### Finding the thickness of a film with (001) faces that gives TiN (rock salt) a chosen surface energy

For TiN (rock salt), the goal is a surface energy of 1.671 J/m², with a tolerance of 0.007 J/m². The setting to vary is the thickness of a film with (001) faces, and each run is a PBEsol calculation in SIESTA. The available runs cover 4.2, 8.4, 12.6 and 16.8 Å and nothing in between.

The first run, at 16.8 Å, gives 1.573 J/m². With the first run at an extreme setting already falling short, the search can move in one direction only. It continues with 12.6 Å and obtains 1.576 J/m².

Since the last step helped but fell short, the next run is at 4.2 Å, further in the same direction. It returns 1.712 J/m². The target lies between the results at 4.2 Å and 12.6 Å, so the next run goes to 8.4 Å, between the two. It gives 1.675 J/m². This lies close enough to the target to end the search.